This workflow searches for the pressure that brings the volume per atom of BP (zinc blende) to 11.80 Å³ (tolerance 0.03 Å³). Each run is an r2SCAN calculation in the unnamed code. Calculations can be carried out only at -2, -1, 0, 1.8, 3, 4.2, 7, 9, 15, 18, 30, 45, 50, 60, 75 and 100 GPa, so any answer is restricted to these settings.

At 0 GPa, the initial run yields 11.67 Å³.

At this point the result is too low. It is known that pressure lowers the volume per atom, so the search moves to -2 GPa, obtaining 11.81 Å³. This meets the target of 11.80 Å³ within the tolerance, which concludes the search.